Which of these 13 crystals of space group R3m has a band gap of 0.98 eV, within 0.07 eV? The band gap is calculated with LDA in GPAW 26.7.0, one candidate at a time. Before these calculations, all structures had been relaxed with PBE.

We already have the mean atomic mass for all candidates, as shown here:

```json
[
  {"candidate": "GeSnTeS", "mean atomic mass (u)": 87.8},
  {"candidate": "CdHgAsI", "mean atomic mass (u)": 128.7},
  {"candidate": "ZrSiC2", "mean atomic mass (u)": 35.8},
  {"candidate": "Cu3TeS3Cl", "mean atomic mass (u)": 56.2},
  {"candidate": "TaNbMnMo3", "mean atomic mass (u)": 102.8},
  {"candidate": "GaAg3Au3Sb", "mean atomic mass (u)": 138.3},
  {"candidate": "Li2MgGe2Pb", "mean atomic mass (u)": 65.1},
  {"candidate": "Tl3SbS3", "mean atomic mass (u)": 118.7},
  {"candidate": "GaInAsN", "mean atomic mass (u)": 68.4},
  {"candidate": "AlInSbAs", "mean atomic mass (u)": 84.6},
  {"candidate": "GaInO3", "mean atomic mass (u)": 46.5},
  {"candidate": "MgGaInO4", "mean atomic mass (u)": 39.0},
  {"candidate": "Zr2SiGeO8", "mean atomic mass (u)": 34.3}
]
```

In earlier results for crystals of space group R3m, the ones with a higher mean atomic mass have mostly had a smaller band gap. We use this to pick the next candidate. First up is GaInAsN. Its band gap comes out at 0.00 eV. Since that is too low, we pick MgGaInO4, whose mean atomic mass is lower at 39.0 u. Its result is 1.81 eV. A straight line through the last two results puts the target at a mean atomic mass of about 52.5 u. Of the crystals left, Cu3TeS3Cl comes nearest (56.2 u) and gives 0.51 eV. Drawing a straight line through the last two points, the target should sit near a mean atomic mass of 50.0 u. GaInO3 is nearest among those left, with 46.5 u, and comes out at 1.01 eV. This crystal is the one we were after, and the search ends.